Screening of crystals of space group P-6m2 that contain nitrogen for a specified Fermi velocity

We require a crystal, from 12 crystals of space group P-6m2 that contain nitrogen, whose Fermi velocity is 2.12 ×10⁵ m/s (tolerance 0.10 ×10⁵ m/s). Each candidate is calculated in turn with SIESTA 5.4.2 at the LDA level. Before these calculations, all structures had been relaxed using PBEsol. For guidance, the mean atomic mass of each candidate, already known, is tabulated below.

\begin{tabular}{lr}
\hline
candidate & mean atomic mass (u) \\
\hline
VMoN2 & 43.73 \\
TiMoN2 & 42.96 \\
HfWN2 & 97.59 \\
NbVN2 & 42.97 \\
ZrHfN2 & 74.43 \\
HfCrN2 & 64.62 \\
TiWN2 & 64.93 \\
ZrWN2 & 75.77 \\
HfTaN2 & 96.86 \\
ZrMoN2 & 53.80 \\
VWN2 & 65.70 \\
HfVN2 & 64.36 \\
\hline
\end{tabular}

The selection draws on earlier results for crystals of space group P-6m2 that contain nitrogen, in which a higher mean atomic mass has mostly been accompanied by a higher Fermi velocity.

HfWN2 was calculated first and gives 2.75 ×10⁵ m/s. Being too high, this points towards a lower mean atomic mass. The candidate HfTaN2, with a mean atomic mass of 96.86 u, gives 5.02 ×10⁵ m/s. HfTaN2 went the wrong way, against the expected trend. Evidently the mean atomic mass does not decide the matter alone. Being too high, this points towards a lower mean atomic mass. The candidate VMoN2, with a mean atomic mass of 43.73 u, gives 3.85 ×10⁵ m/s. Since the value is too high, the search moves to a lower mean atomic mass and takes TiMoN2 (42.96 u), which yields 2.08 ×10⁵ m/s. That matches the target of 2.12 ×10⁵ m/s, so this is the crystal being looked for.